Searching crystals that contain carbon for a target formation energy

Which of these 13 crystals that contain carbon comes to a formation energy of 0.85 eV/atom, within 0.09 eV/atom? Each is calculated in turn with rev-vdW-DF2 using CP2K 2026.2. Earlier calculations give the volume per atom of each candidate:

```
candidate	volume per atom (Å³)
Zr2AlC (P6_3/mmc)	17.487
SnGeSiC (P3m1)	19.265
Si3Ge4C3 (R3m)	16.480
Hf3Ti3Al2C4 (P-3m1)	13.983
Hf2TaNbWC5 (Cm)	11.314
Zr4CN2 (I4/mmm)	14.082
Nb4Ge3Pb4C5 (P3m1)	20.507
TaSi5Ge3C3 (P3m1)	15.230
Sc3GaC (Pm-3m)	17.687
Hf4C3N (Pm-3m)	12.168
Ta3InC (Pm-3m)	16.248
AlBSeC (P3m1)	12.565
ZrTa2C3 (P-3m1)	11.653
```

Previous work on crystals that contain carbon shows that their volumes per atom and formation energies mostly increase together, which guides the selection.

We begin with Hf4C3N. Its formation energy comes out as -1.43 eV/atom.

The result is below the target. We turn to Nb4Ge3Pb4C5, whose volume per atom is larger at 20.507 Å³, and obtain 0.79 eV/atom.

The search stops here, since this crystal meets the requirement. It took two runs.